The task is to find the biaxial strain in its plane giving MoS2 (single layer) a minimum direct gap of 1.822 eV, to within 0.020 eV. Runs are done with LDA (VWN) in FLEUR. The structures used here had been relaxed with PBEsol. Runs are possible only at -1.6, -0.8, 0, +0.8 and +1.6 %.

The first result, at -1.6 %, is 2.012 eV. Since the first run, at an extreme setting, came out too high, settings on only one side are left. Next: -0.8 %, giving 1.909 eV. By a straight line through the last two points, the target lies near -0.12 %. At 0 %, the closest available, the result is 1.809 eV. This is close enough to the target, and the search ends after three runs.

The table lists every run above in the order it was made.

| strain (%) | minimum direct gap (eV) |
|---|---|
| -1.6 | 2.012 |
| -0.8 | 1.909 |
| 0 | 1.809 |